This search looked for a crystal among 15 crystals that contain mercury whose volume per atom was 23.5 Å³ to within 0.7 Å³. Each candidate was calculated separately with PET-OMAD-S in UPET. Values of mean atomic mass, available in advance for all candidates, are listed here.

| candidate | structure | mean atomic mass (u) |
|---|---|---|
| Be2HgTe2Se | I-4m2 | 92.1 |
| GaHgSbTe | R3m | 129.9 |
| AlTlHgTe4 | I-4 | 134.6 |
| Hg5Te2Se3 | R3m | 149.5 |
| Zn2Hg4Te3Se3 | Pm | 129.4 |
| HfGaHg | P-6m2 | 149.6 |
| Hg3Sb2 | Pn-3m | 169.1 |
| ZnCd3Hg4Te8 | Cm | 139.1 |
| TiHgPd2 | Heusler | 115.3 |
| Hg5Te2Se2S | R3m | 144.8 |
| Hg7Te5SeS | Cm | 153.8 |
| ZnHgSnSeS3 | P1 | 80.0 |
| Cd2HgSeS2 | P3m1 | 94.8 |
| Ba2Ca2Zn3HgO8 | P4/mmm | 55.0 |
| MgHgS2 | P-4m2 | 72.3 |

The choice was guided by earlier results for crystals that contain mercury: in most of them, a higher mean atomic mass came with a larger volume per atom. The first calculation, for Hg3Sb2, gave 30.6 Å³. The value was too high. The search moved to a lower mean atomic mass with GaHgSbTe (129.9 u), which gave 31.3 Å³. GaHgSbTe went against the expected trend, moving the result away from the target. Since mean atomic mass did not account for this alone, the search continued. To bring the value down toward the target, Be2HgTe2Se was taken next for its lower mean atomic mass of 92.1 u. The result was 23.9 Å³. This crystal was accepted as the one sought, which ended the search.